Ti2Si3C5 (P3m1): choosing the pressure to reach a given volume per atom

The question here is at which pressure the volume per atom of Ti2Si3C5 (P3m1) reaches 11.44 Å³, within 0.02 Å³. I answered it with r2SCAN calculations in VASP. I could run the calculations only at the following settings: 0, 2, 4 and 8 GPa.

At 4 GPa, the first calculation yielded 11.21 Å³. It is known that pressure lowers the volume per atom. Because the current value was too low, this pointed to 2 GPa as the next setting, and the run there gave 11.32 Å³. A straight line through the last two runs reaches the target at about -0.2 GPa. The nearest available setting is 0 GPa, and it gave 11.44 Å³. With this value inside the tolerance, I ended the search, having made three runs.